The minimum direct gap of crystals of three elements and a search for a set value

Which of 10 crystals of three elements has a minimum direct gap of 4.3 eV, within 0.1 eV? We calculate the minimum direct gap for one candidate at a time, using PBE in FLEUR. The relaxation of the structures was done beforehand, with PBEsol.

For each candidate, the mean atomic mass is known in advance. The values are listed here.

```
candidate  structure  mean atomic mass (u)
Zn4Te3Se       P-4m2                    90
CdZnS2         P-6m2                    60
NaLi7O4           Cm                    11
MgIn2S4       spinel                    55
ZrGeO4         I-4m2                    38
Zn3BeO4        I-42m                    34
HfTiO4      I4_1/amd                    48
BaHI          P4/nmm                    88
K4ZnAs2         R-3m                    53
Cd2PI           P3m1                    96
```

For crystals of three elements, earlier results show that the mean atomic mass and the minimum direct gap mostly move in opposite ways. So a higher mean atomic mass points to a smaller minimum direct gap. I chose candidates with this in mind. For Zn3BeO4, the first candidate, we get 1.7 eV. That value is too low. We move to a lower mean atomic mass and take NaLi7O4, whose mean atomic mass is 11 u. The result is 4.3 eV. It meets the target within the tolerance. The search needed two runs to find this crystal.